The number of layers that gives GaInSe2 (R3m) a chosen minimum direct gap

For GaInSe2 (R3m), the minimum direct gap depends on number of layers. The aim is a value of 1.72 eV, within 0.06 eV. The calculations are done with HSE06@PBE in GPAW. These calculations used fixed structures. They had been relaxed earlier with PBE+D3(BJ). The settings at which a calculation may be performed are restricted to 1, 2, 3 and 4 layers.

A first calculation at 3 layers gives 1.40 eV. This is too low. One run does not show which way to go. So the second run is at 1 layer. It gives 2.43 eV. The results at 1 layer and 3 layers bracket the target. A run at 2 layers lies in between. It gives 1.72 eV. This is within the tolerance. The search ends here.